### Tuning the electron affinity of CdI2 (single layer) by biaxial strain in its plane

Search over biaxial strain in its plane for CdI2 (single layer). Goal: electron affinity = 3.80 eV within 0.01 eV. Runs: r2SCAN, VASP. Runs are available only at 0, +1, +2 and +3 %.

First run at 0 % gives 3.77 eV.

Result of the first run is below the target. That run already sat at the limit of the range, so the search can only move one way. +1 % gives 3.80 eV.

This is within the tolerance around the target of 3.80 eV, so the search ends here after two runs.